Using LDA in CP2K, I searched for the shear strain between [001] and [010] at which Si7SnC8 (Cm) has a band gap of 1.55 eV, within 0.02 eV. My runs can be set up at 0, +1.5, +3 and +4.5 % and nowhere else.

I started at 0 %, which gives 1.77 eV. The first run was at an extreme setting and gave a value that was too high. Only settings on one side of it remain, so I continued with +1.5 %, which gives 1.67 eV. A straight line through the two latest runs points to about +3.3 %. The nearest available setting is +3 %, where I obtained 1.54 eV. That is close enough to 1.55 eV. The search ends at +3 %, with 1.54 eV.